**Tuning the density of Cu (fcc) by pressure**

This experiment determines, with ADP in LAMMPS 22 Jul 2025, the pressure at which Cu (fcc) has a density within 0.02 g/cm³ of 9.03 g/cm³. No setting other than 0, 1.5, 3 and 6 GPa can be used in the runs.

Run 1, at 0 GPa, gives 8.93 g/cm³.

At this stage the result is too low, and pressure raises the density. Setting 3 GPa is therefore run next. It gives 9.12 g/cm³.

Estimate (straight line through the last two runs): about 1.6 GPa. Next run at 1.5 GPa, nearest available. Result: 9.03 g/cm³.

The value is within the tolerance, which ends the search after three runs.